To find a crystal among 16 crystals of space group Imm2 with a density of 5.0 g/cm³, within 0.2 g/cm³, the candidates were calculated one by one with PBEsol, using VASP. The mean atomic mass of each candidate was already known and is listed in the following table.

| candidate | mean atomic mass (u) |
|---|---|
| Mg6SiGeSn | 40.58 |
| Al3AsPN | 33.47 |
| LaSc3S6 | 46.61 |
| ScAl2GaO6 | 26.46 |
| In2Te3 | 122.49 |
| Na2LiN3O6 | 15.91 |
| Mg2Sn3O5 | 48.47 |
| In3SbAsP | 95.35 |
| Sc2Al2GaP5 | 36.85 |
| ZrFePbBiO6 | 65.92 |
| ZrHf2TiO8 | 52.01 |
| In4Cu4Se5S3 | 75.28 |
| Mg2Hg3Te5 | 128.84 |
| RbLaCuO3 | 55.99 |
| Zn5Te2Se2S | 77.21 |
| TiTaMo2 | 105.18 |

For crystals of space group Imm2, a higher mean atomic mass had mostly coincided with a higher density in earlier results, so candidates were selected with this in mind.

Starting with ScAl2GaO6, the density was found to be 4.7 g/cm³. The result was too low. A candidate with a higher mean atomic mass was therefore chosen, Al3AsPN at 33.47 u, and it gave 3.3 g/cm³. The result for Al3AsPN moved away from the target, against the rule of thumb, which showed that the mean atomic mass was not all that mattered. The search was continued. Since the result was too low, the next candidate was chosen with a higher mean atomic mass. This was RbLaCuO3 (55.99 u), which gave 6.1 g/cm³. A linear estimate from the last two results put the target near a mean atomic mass of 47.14 u. The closest remaining candidate was LaSc3S6 (46.61 u), which gave 3.6 g/cm³. From the last two results, a straight line suggested a mean atomic mass of about 51.86 u. Among those left, ZrHf2TiO8 was nearest at 52.01 u, and its result was 7.2 g/cm³. The result was too high. A candidate with a lower mean atomic mass was therefore chosen, Mg2Sn3O5 at 48.47 u, and it gave 5.0 g/cm³. This was the crystal that had been sought, and the search ended there.